### Worked exercise: screening crystals of space group P-4m2 for a given elastic constant C44

We searched among 10 crystals of space group P-4m2 for one with an elastic constant C44 of 249 GPa, within 3 GPa, calculating the elastic constant C44 of one candidate at a time with r2SCAN in the unnamed plane-wave code. Before the search, we gathered the mean nearest-neighbour distance of each candidate from earlier calculations:

| candidate | mean nearest-neighbour distance (Å) |
|---|---|
| CuInS2 | 2.357 |
| AlGa3P4 | 2.363 |
| InBP2 | 2.182 |
| CdHgS2 | 2.550 |
| Zn2TeSe | 2.523 |
| TaW7 | 2.609 |
| AlBP2 | 2.122 |
| B2PN | 1.738 |
| GaBP2 | 2.114 |
| In2AsN | 2.363 |

For crystals of space group P-4m2, earlier results indicated that a larger mean nearest-neighbour distance mostly went with a lower elastic constant C44. We used this to choose among the candidates.

The first candidate was CdHgS2, whose elastic constant C44 came out as 24 GPa. Since the value was below the target, the search moved to a smaller mean nearest-neighbour distance with B2PN, at 1.738 Å, which gave 251 GPa. With the value inside the tolerance around the target of 249 GPa, this crystal was the answer, found after two runs.